Let's find the biaxial strain in the (0001) plane at which the density of Si3Ge (P3m1) hits 3.26 g/cm³, within 0.01 g/cm³. We use VASP with r2SCAN for each run. The list of possible settings is short: -3, -2, -1 and 0 %. Nothing outside that list can be run.

At -3 %, our first calculation comes out at 3.31 g/cm³.
The result is too high. It helps to recall that stretching a crystal usually lowers its density. Following that, we try -1 %, which gives 3.20 g/cm³.
A straight line through the two most recent points crosses the target at about -2.1 %. Running at the nearest setting, -2 %, gives 3.26 g/cm³.
That falls within the tolerance, so we are done.